Which of 9 point defects in crystals that contain aluminium has a substitution energy of 1.129 eV, within 0.100 eV? The substitution energy is calculated for one candidate at a time with PET-OMat-S in UPET 0.3.1. The change in volume per atom of each candidate, known from earlier calculations, is listed below.

\begin{tabular}{lrrr}
\hline
candidate & crystal structure & defect & change in volume (\%) \\
\hline
Al4CoAg & R-3m & Zn-doped, cell of 24 atoms & 1.73 \\
Al6Ga & R-3m & Fe-doped, cell of 28 atoms & -2.49 \\
ZrAl2 & P6\_3/mmc & In-doped, cell of 36 atoms & 0.99 \\
BaMg2Al2 & Cm & Ga-doped, cell of 30 atoms & -0.31 \\
AlBN2 & P-4m2 & Zn-doped, cell of 32 atoms & 0.67 \\
Al3GaSb4 & R3m & Pb-doped, cell of 32 atoms & 2.16 \\
Al5Ga2Sb2As5 & R3m & Zn-doped, cell of 42 atoms & -0.05 \\
Al2Pt & I4/mmm & Pd-doped, +1\% biaxial strain in the (001) plane, cell of 24 atoms & -0.17 \\
Ti3AlC & Pm-3m & La-doped, cell of 40 atoms & 3.32 \\
\hline
\end{tabular}

For point defects in crystals that contain aluminium, earlier results indicate that the substitution energy mostly rises with the change in volume per atom: a larger change in volume per atom usually means a higher substitution energy. This informs the selection. Starting with In-doped ZrAl2, the result is 0.944 eV. Since the value is too low, Zn-doped Al4CoAg follows, with its larger change in volume per atom of 1.73 %. The result is 0.975 eV. Too low, so the search turns to a larger change in volume per atom, choosing Pb-doped Al3GaSb4 (2.16 %), which gives 0.989 eV. To raise the result, La-doped Ti3AlC, with a larger change in volume per atom of 3.32 %, is calculated next: 3.235 eV. The results so far and the search rule place the sought crystal at a change in volume per atom between 2.16 % and 3.32 %, but none of the remaining candidates falls in this range. The closest result, 0.989 eV, was obtained for Pb-doped Al3GaSb4.